Among 17 crystals that contain lithium, we seek one with a Young's modulus of 97.9 GPa ± 9.0 GPa, computing candidates in turn with SevenNet-l3i5 using SevenNet 0.13.0.

The formation energy of each candidate is known from earlier calculations, as listed below.

```
candidate      structure  formation energy (eV/atom)
Li4CuAgSb2           R3m                     -0.4283
LiZr4CuS8          F-43m                     -1.4271
Li6AsPO8             P23                     -2.0476
CsLiTa2O6          Fm-3m                     -2.4443
NaLi2F3           P2_1/m                     -2.8663
LiBSe2              P3m1                     -0.3454
Li6SbAsO8             P2                     -1.8269
KLiTa2O6           Fm-3m                     -2.6138
LiSbTeSe            P3m1                     -0.5253
Li2NbVS6             R-3                     -0.8050
Li2SbAsO6             R3                     -1.6215
Li2TaNbO6           P4/m                     -2.4973
NaLiSe      half-Heusler                     -1.1179
Li6SeC              R-3m                     -0.2666
Li2NbSbO6            R-3                     -2.0611
NaLi2F3           I4/mmm                     -2.8485
LiNbH3O              P-1                     -0.6306
```

Earlier results for crystals that contain lithium show that a higher formation energy mostly goes with a lower Young's modulus, which guides the choice.

We start with KLiTa2O6, whose Young's modulus comes out as 270.7 GPa. Since the value lies above the target, we turn to Li2NbVS6, whose formation energy is higher at -0.8050 eV/atom. It gives 77.5 GPa. A linear estimate places the target near a formation energy of -0.9960 eV/atom. The closest remaining candidate, NaLiSe at -1.1179 eV/atom, yields 31.4 GPa. The step to NaLiSe went the wrong way, showing that the formation energy is not all that counts. We continue. Since the value lies below the target, we turn to Li6AsPO8, whose formation energy is lower at -2.0476 eV/atom. It gives 92.2 GPa. With this result, the crystal matching 97.9 GPa is found.